The minimum direct gap of KNO3 (Pnma) as a function of the biaxial strain in the (001) plane

The aim of this part is to find the biaxial strain in the (001) plane at which the minimum direct gap of KNO3 (Pnma) reaches 5.02 eV, to within 0.01 eV, using HSE06@PBE calculations in GPAW 26.7.0. These calculations start from crystal structures which had been relaxed with LDA beforehand. Only the settings 0, +1, +2 and +3 % were available for the runs.

At +2 %, the first calculation gives 5.05 eV. This is too high, and one run alone does not show which way to go, so a second run was made at +3 %, which gives 5.08 eV. From a linear estimate based on the last two runs, the target should be reached at about +1.0 %. Running at the nearest available setting, +1 %, gives 5.02 eV. As this falls within the allowed deviation from 5.02 eV, the search stopped here, having taken three runs in total.